### Target mean nearest-neighbour distance of Rh (fcc): scan over thickness of a film with (001) faces

The mean nearest-neighbour distance of Rh (fcc) was to be brought to 2.6333 Å, within 0.0040 Å, by choice of the thickness of a film with (001) faces. The runs used PBEsol in GPAW. The set of settings was fixed in advance at 3.8, 9.5, 15.2 and 20.9 Å, so runs could be made at these values only.

A first run at 20.9 Å gave 2.6607 Å.

After the first run at an extreme setting gave a value that was too high, the search was limited to settings on one side. The result for 15.2 Å was 2.6525 Å.

The step had helped but fell short, and a run further on at 9.5 Å gave 2.6338 Å.

This was close enough to 2.6333 Å, and the search was closed after three runs.